**Screening of crystals of space group R-3m for Debye temperature**

Among 13 crystals of space group R-3m, a crystal with a Debye temperature of 336.9 K within 10.0 K is sought. The Debye temperature is obtained for one candidate after another from PET-OMAD-S calculations in UPET.

Each candidate is listed below together with its known mean atomic mass.

```
candidate   mean atomic mass (u)
BaHgO2                      92.5
NaTlO2                      64.8
Al2Cu5Ag                    59.9
Ge2B13                      19.1
CaGe2                       61.8
ZrTaV2N4                    53.8
LuTlTe2                    158.6
Hf5C2N3                     95.8
CuScO2                      35.1
NaLaO2                      48.5
Cu                          63.5
Zr2AlRh4Pb                 103.5
TaNbSi2                     82.5
```

Within crystals of space group R-3m, earlier results show a lower Debye temperature for most of those with a higher mean atomic mass. This serves as a guide in choosing among the candidates.

For Ge2B13, the first candidate, the calculated Debye temperature is 799.1 K. With the result too high, a candidate with a higher mean atomic mass is selected, namely Zr2AlRh4Pb at 103.5 u. It yields 215.5 K. Drawing a straight line through the two most recent results gives a mean atomic mass of roughly 85.9 u. Among those left, TaNbSi2 (82.5 u) is nearest and yields 329.0 K. This is the crystal in question, and no further candidates are examined.